## Finding the biaxial strain in the (001) plane that gives Ba2LaTaO6 (C2/m) a set in-plane stress

We calculate the in-plane stress of Ba2LaTaO6 (C2/m) with PW91 in SIESTA at several values of the biaxial strain in the (001) plane until it equals 1.7 GPa within 0.4 GPa. Runs are possible only at -2, -1, +1 and +2 %.

The first run, at −2 %, gives −3.7 GPa. Value too low. Since more stretching needs more tensile stress, next: −1 %, giving −1.8 GPa. A straight line through the last two runs reaches the target near +0.8 %. The nearest available setting, +1 %, gives 1.6 GPa. The result is close enough to 1.7 GPa, so the search is complete after three runs.